Using rev-vdW-DF2 in VASP, the biaxial strain in the (100) plane was adjusted from run to run to bring the density of PbO (Pbcm) to 8.98 g/cm³, within 0.02 g/cm³. The available settings are limited to 0, +1.2, +2.4 and +3.6 %.

A first calculation at 0 % returns 9.43 g/cm³. It is known that stretching a crystal usually lowers its density. As the value at this point was too high, +2.4 % was chosen next and returned 9.13 g/cm³. The last two runs, joined by a straight line, point to about +3.6 %. Taking the nearest available setting, +3.6 %, gives 8.98 g/cm³. This is within the tolerance of the target, so the search ends here.